This part of the data set records a search for the pressure that brings the density of LaB6 (Pm-3m) to 4.83 g/cm³, to within 0.01 g/cm³, using calculations with MACE-MPA-0 in MACE 0.3.16. The settings available for runs are 0, 2, 4, 6 and 8 GPa, and each run uses exactly one of them.

The first run, at 6 GPa, gives 4.78 g/cm³.

The result up to here was too low. Given that pressure raises the density, the appropriate next setting was 8 GPa, and it gave 4.83 g/cm³.

That result lies close enough to the target of 4.83 g/cm³, and no further runs were needed.